## Tuning the volume per atom of TiO2 (P4_2/mnm) by biaxial strain in the (001) plane

This search varies the biaxial strain in the (001) plane for TiO2 (P4_2/mnm). The target is a volume per atom of 10.714 Å³, give or take 0.020 Å³. The calculations use PBE in SIESTA 5.4.2. The settings available for runs are -1.5, -0.75, 0, +0.75 and +1.5 %, and no others.

The search begins with a run at 0 %, which gives 10.646 Å³. The value so far is too low. We know that stretching a crystal usually gives it more volume. This points to +1.5 % as the next setting. It gives 10.869 Å³. A straight line through the last two runs reaches the target at about +0.46 %. The nearest available setting is +0.75 %. It gives 10.755 Å³. The target of 10.714 Å³ lies between the results for 0 % and +0.75 %. Neither result is within the tolerance. The closer one is +0.75 %, with 10.755 Å³. A straight line between the two results reaches the target at about +0.47 %.